Using SIESTA 5.4.2 with WC, we search for the pressure at which MgB2 (P6/mmm) has a minimum optical phonon frequency of 404.6 cm⁻¹, to within 5.0 cm⁻¹. Runs can be done at 0, 5, 10 and 20 GPa, but not at any setting in between or beyond.

Our starting point is 0 GPa, which gives 356.5 cm⁻¹. Starting at one end of the range gave a value below what we want. From here the search can only go one way, so we try 10 GPa. The result is 392.4 cm⁻¹. The direction was right, but the step fell short. Continuing to 20 GPa gives 415.5 cm⁻¹. The search ends without a match. The neighbouring settings 10 GPa and 20 GPa give results on either side of 404.6 cm⁻¹, and neither falls within the tolerance. Closest is 20 GPa, at 415.5 cm⁻¹. Drawing a straight line between them puts the target at roughly 15.3 GPa.

The following table gathers the runs above, listed in the sequence in which they were performed.

| pressure (GPa) | min. optical phonon at Γ (cm⁻¹) |
|---|---|
| 0 | 356.5 |
| 10 | 392.4 |
| 20 | 415.5 |